This study searches 12 crystals of space group Cm for a maximum zone-centre phonon frequency without LO shift of 203.13 cm⁻¹ within 20.00 cm⁻¹. Each candidate is evaluated in turn with PET-MAD-S 1.6 as implemented in UPET. The bulk modulus of each candidate, known from earlier calculations, is listed below.

```json
[
  {"candidate": "In6PN5", "bulk modulus (GPa)": 119.23},
  {"candidate": "Al2GaIn3As3N3", "bulk modulus (GPa)": 90.68},
  {"candidate": "Zn2Cd3TeSe4", "bulk modulus (GPa)": 49.30},
  {"candidate": "Al2InB3N6", "bulk modulus (GPa)": 203.87},
  {"candidate": "TaNb3Bi2As2", "bulk modulus (GPa)": 133.65},
  {"candidate": "Ti4TaW3C4", "bulk modulus (GPa)": 225.01},
  {"candidate": "Si11Pb", "bulk modulus (GPa)": 78.11},
  {"candidate": "GaIn2AsP2", "bulk modulus (GPa)": 64.78},
  {"candidate": "Ga5SbAs3P", "bulk modulus (GPa)": 62.30},
  {"candidate": "Al2AsP", "bulk modulus (GPa)": 72.98},
  {"candidate": "Mg2Cd3Te4S", "bulk modulus (GPa)": 39.95},
  {"candidate": "Ta2W3CN4", "bulk modulus (GPa)": 296.20}
]
```

Previous results for crystals of space group Cm reveal a positive correlation: those with a higher bulk modulus mostly exhibit a higher maximum zone-centre phonon frequency without LO shift. This informs the order of evaluation.

1. The initial calculation, for Al2AsP, returns a maximum zone-centre phonon frequency without LO shift of 422.76 cm⁻¹.
2. The result is above the target, so Zn2Cd3TeSe4, with a lower bulk modulus of 49.30 GPa, is calculated next and gives 205.87 cm⁻¹.

As this matches the target within the tolerance, the crystal sought has been found and the search terminates.